The goal is the pressure at which OsTcO6 (P4/mmm) has a lattice parameter c of 3.756 Å, to within 0.004 Å. Runs use RPBE in VASP. Runs are only possible at the settings 0, 4, 8 and 16 GPa.

The search begins at 0 GPa, with a result of 3.781 Å. Pressure usually shortens the lattice parameters. With the value so far too high, the search continues at 4 GPa, which yields 3.758 Å. This meets the target of 3.756 Å within tolerance, and the search ends after two runs in total.